**Tuning the lattice parameter a of GaP (zinc blende) by varying the pressure**

At which pressure does the lattice parameter a of GaP (zinc blende) come to 5.450 Å, within 0.002 Å? This is found out here by a series of calculations with PET-MAD-S 1.6, carried out in UPET 0.3.1. It should be kept in mind that runs are possible at 0, 0.5, 1 and 2 GPa and at no other settings.

At 1 GPa, the first run gives 5.426 Å. So far the result is too low. It is known that pressure usually shortens the lattice parameters. Accordingly, 0.5 GPa is tried next, and 5.437 Å is obtained.

If a straight line is drawn through the last two results, the target is reached at about -0.09 GPa. The run is made at the nearest available setting, 0 GPa, and gives 5.449 Å. The target is therefore met within the tolerance, and the search ends here after three runs.